## Finding a target formation energy within crystals that contain neodymium

Here 13 crystals that contain neodymium are searched for a formation energy of −0.5173 eV/atom, within 0.0900 eV/atom. PBEsol runs in VASP 6.6.1 take them one after another.

The volume per atom of every candidate is known from earlier calculations and listed below.

| candidate | volume per atom (Å³) |
|---|---|
| NdZn2Si2 (I4/mmm) | 17.3 |
| NdMnO3 (cubic perovskite) | 10.9 |
| Li2LaNdO4 (I-4m2) | 14.8 |
| NdFeS3 (cubic perovskite) | 18.1 |
| Nd2FeCoO6 (P4/mmm) | 10.6 |
| NdAuPb (P6_3/mmc) | 24.8 |
| Nd2NiSi3 (P-6m2) | 18.9 |
| NaNdTa2O6 (Fm-3m) | 12.6 |
| Nd2HgGeO6 (P4/mmm) | 13.2 |
| NdPt3 (Cu3Au type) | 17.3 |
| NdAlO3 (cubic perovskite) | 10.3 |
| CaNd2FeO6 (R-3) | 12.4 |
| Nd2TeO2 (P-3m1) | 20.1 |

Earlier results for crystals that contain neodymium show that a larger volume per atom mostly goes with a higher formation energy. This guides the choice.

Starting with NaNdTa2O6 gives −2.8550 eV/atom. Below target, so Nd2TeO2 is chosen for its larger volume per atom of 20.1 Å³. It yields −2.8253 eV/atom. Too low. A crystal with a larger volume per atom comes next: NdAuPb, at 24.8 Å³. It gives −0.5985 eV/atom. This is the crystal that was looked for.